The target is a minimum direct gap of 3.67 eV for Ba2LaSbO6 (R-3), within 0.02 eV. The setting to vary is biaxial strain in the (0001) plane. Each run uses PBE in the unnamed code. The settings at which a calculation may be performed are restricted to -2, -1, 0, +1 and +2 %.

At 0 %, the first run yields 3.85 eV. Too high so far. One point cannot show the trend. The next run is at -1 %, and it gives 3.94 eV. Draw a straight line through the last two results. It meets the target near +2.0 %. The closest setting is +2 %, which gives 3.66 eV. The target is met within the tolerance. That ends the search after three runs.

Here are all the runs described above. They are listed in the order they were made.

```
strain (%)  minimum direct gap (eV)
0                              3.85
-1                             3.94
2                              3.66
```